## The ionisation energy of films that contain zinc: selection of a crystal with the wanted value

The search covers 11 films that contain zinc, with a target ionisation energy of 7.18 eV and a tolerance of 0.20 eV. Calculations are made with HSE06@PBE in GPAW 26.7.0, one candidate at a time. Structures relaxed beforehand with r2SCAN were used. Earlier calculations give the following values of band gap for the candidates.

```
candidate          crystal structure    film  band gap (eV)
ZnF2(001)                     rutile   6.3 Å            6.3
ZnCd2TeSe2(11-20)               P3m1   6.6 Å            2.3
ZnCd2SeS2(100)                 I-4m2   4.1 Å            2.9
ZnO(10-10)                  wurtzite   5.6 Å            3.0
ZnBeCdSe3(11-20)                P3m1   5.9 Å            2.9
ZnCdHgTe3(11-20)                P3m1   9.0 Å            1.9
ZnSnO3(0001)                     R-3  14.0 Å            3.6
CaZnF4(001)                   I4_1/a  11.0 Å            7.5
Zn4TeSe2S(100)                 I-42m   8.5 Å            1.2
CdZnS2(11-20)                    R3m   9.9 Å            2.9
Zn3SeS2(11-20)                  P3m1   3.9 Å            3.8
```

The choice is guided by a trend seen in earlier results for films that contain zinc: the band gap and the ionisation energy mostly rise together.

The first candidate is ZnF2(001), with an ionisation energy of 10.02 eV.

Since the value is too high, ZnO(10-10) is calculated next for its smaller band gap of 3.0 eV. The result is 7.31 eV.

With two runs made in total, this crystal is identified as the one sought.